**Searching crystals that contain iridium for a target density of states near the Fermi level**

Among 12 crystals that contain iridium, one with a density of states near the Fermi level of 1.069 states/eV per atom is sought. The tolerance is 0.030 states/eV per atom. Candidates are calculated one after the other with PBEsol in GPAW. Known values of the mean atomic mass for the candidates are these.

| candidate | mean atomic mass (u) |
|---|---|
| TiAlCuIr (F-43m) | 82.7 |
| Cu5AgPtIr (Pmm2) | 101.6 |
| Ga4NiCu4Ir (P4mm) | 78.4 |
| CoIr3Ru2 (Amm2) | 139.6 |
| LiAl2Ir (Heusler) | 63.3 |
| Pd3Pt2IrSi3 (Pm) | 109.5 |
| RhIr3 (C2/m) | 169.9 |
| Mn3Ir (P6_3/mmc) | 89.3 |
| NiIrRu2 (P3m1) | 113.3 |
| Al3CuPtIr (P4mm) | 88.6 |
| IrWO4 (Cmmm) | 73.3 |
| NbIr (P4/mmm) | 142.6 |

Earlier results for crystals that contain iridium show a trend. Those with a higher mean atomic mass mostly have a higher density of states near the Fermi level. This guides the choice. The rule applies only to crystals that contain iridium.

The opening candidate is LiAl2Ir, with a result of 0.389 states/eV per atom. The result is below the target. So a crystal with a higher mean atomic mass comes next: CoIr3Ru2, at 139.6 u. It yields 1.080 states/eV per atom. This is the crystal sought. The search is complete.